A search was made among 12 crystals of space group R3m for a maximum zone-centre phonon frequency without LO shift of 176.2 cm⁻¹, within 9.0 cm⁻¹, with each candidate calculated in turn using r2SCAN in GPAW 26.7.0. The candidates are listed below together with their mean atomic mass, which was known in advance.

| candidate | mean atomic mass (u) |
|---|---|
| Al2SbAs | 63 |
| ZnHgTeSe | 118 |
| Li3NbTe3Se | 72 |
| AlGa3SbP3 | 56 |
| SiGe3 | 61 |
| NaBiPI | 97 |
| MgHgS2 | 72 |
| ZnHgSeS | 94 |
| GaAlAs2 | 62 |
| ZnCdTeSe | 96 |
| Hg2TeSe | 152 |
| ZnPbTeSe | 120 |

Earlier results for crystals of space group R3m showed that those with a higher mean atomic mass mostly had a lower maximum zone-centre phonon frequency without LO shift, and this guided the choice of candidates. Starting with Al2SbAs, the calculation gave 360.9 cm⁻¹. Being too high, the result led to the choice of ZnPbTeSe, a crystal with a higher mean atomic mass of 120 u, which yielded 183.3 cm⁻¹. The value agreed with the target of 176.2 cm⁻¹, so this crystal was taken as the one sought.